Determination of the strain along a shortest lattice vector under uniaxial stress that yields a prescribed film height in GeBiSbTe4 (single layer)

A sequence of runs with PET-MAD-S 1.6 in UPET is carried out to identify the strain along a shortest lattice vector under uniaxial stress at which the film height of GeBiSbTe4 (single layer) equals 10.892 Å within 0.006 Å. The settings considered here are restricted to 0, +0.75, +1.5 and +3 %.

Starting at 0 %, the calculation gives 10.924 Å.

The first calculation used the setting at one end of the range and gave a value above the target. The search was accordingly restricted to the remaining side, where +0.75 % yielded 10.896 Å. With this value, the target of 10.892 Å is met within the tolerance, so the search was ended after two runs.